Target: a formation energy of -2.79 eV/atom, within 0.10 eV/atom, among 9 crystals of four elements. Candidates are computed one by one using MACE-MPA-0+D3(BJ) in MACE 0.3.16. Below are the volumes per atom of the candidates, as found in earlier calculations.

```
candidate   structure  volume per atom (Å³)
Ba3ZrTi2O9       P4mm                  13.7
ScSb3Te5S         R3m                  29.2
Al4SbAs2P        P3m1                  23.4
Al2InBN4         Amm2                  13.9
TiTaGaO6       P4_2nm                  10.8
SrTiAl2O6         R32                  10.1
ZrHfSO           P3m1                  14.7
InCdSbS           R3m                  30.0
MgGaInO4         Imma                  11.7
```

Earlier results show that, for crystals of four elements, the formation energy is mostly higher when the volume per atom is larger. This guides which candidate comes next. Starting with Al2InBN4, the formation energy comes out as -0.17 eV/atom. Above the target, hence SrTiAl2O6 next, whose volume per atom of 10.1 Å³ is smaller. Result: -3.03 eV/atom. A straight line through the last two results puts the target at a volume per atom of about 10.4 Å³. Closest among those left is TiTaGaO6 (10.8 Å³), which gives -2.82 eV/atom. The result is within tolerance, so this is the crystal sought, and the search ends after three runs.